To find the biaxial strain in the (001) plane that gives Al5B2P7 (Imm2) a mean nearest-neighbour distance of 2.217 Å (within 0.002 Å), we ran a series of GFN1-xTB calculations in tblite 0.8.0. For this question, the choice is limited to -1.5, 0, +1.5 and +3 %, since those are the only settings at which runs are possible.

A first calculation at +1.5 % returns 2.238 Å. The current value is too high, and stretching a crystal usually moves its atoms apart. This points to 0 % as the next setting. The run gives 2.228 Å. A straight line through the last two runs reaches the target at about −1.7 %. The nearest available setting is −1.5 %, which gives 2.217 Å. That meets the target within the tolerance, which ends the search after three runs.